We look among 11 crystals that contain gallium for an entropy at 298 K of 36.20 J/(K·mol of atoms) within 0.70 J/(K·mol of atoms), calculating one candidate after another with PBEsol in VASP 6.6.1.

From earlier calculations, the candidates have the following volumes per atom.

```
candidate	structure	volume per atom (Å³)
GaInN2	P3m1	13.40
Al3Ga5Au4	P-43m	18.30
GaB2SbAs2	I-4m2	17.92
Ga2InP3	Imm2	21.72
Li2GaPd	F-43m	13.57
ScAlGa2N4	Cmmm	9.60
LiGaTe2	I-42d	29.35
ScGaAg2	Heusler	17.12
GaTlAsP	R3m	24.84
GaAlAs2	I-42d	22.83
AlGa2Sb3	P3m1	28.81
```

Among crystals that contain gallium, a larger volume per atom has mostly gone with a higher entropy at 298 K in earlier results, and the choice follows this.

For Ga2InP3, tried first, the entropy at 298 K comes out at 28.37 J/(K·mol of atoms). The result is too low. LiGaTe2, with the larger volume per atom of 29.35 Å³, follows and gives 38.51 J/(K·mol of atoms). A linear estimate places the target near a volume per atom of 27.61 Å³. Of the remaining candidates, AlGa2Sb3 (28.81 Å³) is closest and yields 37.01 J/(K·mol of atoms). Above the target, so a smaller volume per atom is needed: GaTlAsP, at 24.84 Å³, gives 35.81 J/(K·mol of atoms). The result meets 36.20 J/(K·mol of atoms) within the tolerance, and this crystal is the one looked for.